Matching a target maximum gap near the Fermi level within a set of bismuth-doped crystals

This search asks which of 14 bismuth-doped crystals reaches a maximum gap near the Fermi level of 0.386 eV, within 0.080 eV. The maximum gap near the Fermi level is computed for a single candidate at each step, with r2SCAN+D3(BJ)-ATM in the unnamed plane-wave code. From earlier calculations we already know the change in volume per atom of each candidate:

| candidate | crystal structure | defect | change in volume (%) |
|---|---|---|---|
| Mg2GeO4 | spinel | Bi-doped, cell of 56 atoms | 2.9 |
| Ga4SnSb2Te | I-42m | Bi-doped, cell of 32 atoms | 0.1 |
| ZrTiS4 | P-3m1 | Bi-doped, cell of 24 atoms | 4.0 |
| CdSnO3 | Pnma | Bi-doped, cell of 40 atoms | 2.1 |
| GeSnO4 | Cmmm | Bi-doped, cell of 24 atoms | 6.8 |
| Ga4CdSb4Se | R3m | Bi-doped, cell of 40 atoms | 1.1 |
| CdCu2SnSe4 | I-42m | Bi-doped, cell of 32 atoms | 1.3 |
| As2Te3 | R-3m | Bi-doped, cell of 35 atoms | -1.0 |
| GaS | R-3m | Bi-doped, cell of 52 atoms | 1.8 |
| HfO2 | P4_2/nmc | Bi-doped, cell of 48 atoms | 1.5 |
| HgO | Pnma | Bi-doped, cell of 32 atoms | -0.2 |
| InAg2BSe4 | I-4 | Bi-doped, cell of 32 atoms | 1.5 |
| SiC | P6_3mc | Bi-doped, cell of 48 atoms | 2.7 |
| TiO2 | I4_1/amd | Bi-doped, cell of 30 atoms | 4.8 |

Earlier results give us a hint for bismuth-doped crystals. Those whose change in volume per atom is larger mostly have a maximum gap near the Fermi level that is larger, so we pick candidates with that in mind. Our first calculation is for Bi-doped GeSnO4, and it gives a maximum gap near the Fermi level of 0.816 eV. With the result above the target, the next choice is Bi-doped ZrTiS4, which has a smaller change in volume per atom of 4.0 %. Its result is 0.638 eV. Linear estimate from the last two results: a change in volume per atom of about 0.0 %. The nearest remaining candidate is Bi-doped Ga4SnSb2Te, with 0.1 %, and it gives 0.232 eV. The value falls short, so we look for a larger change in volume per atom. Bi-doped Ga4CdSb4Se has 1.1 % and gives 0.389 eV. That meets the target of 0.386 eV, and this crystal is the one we were after.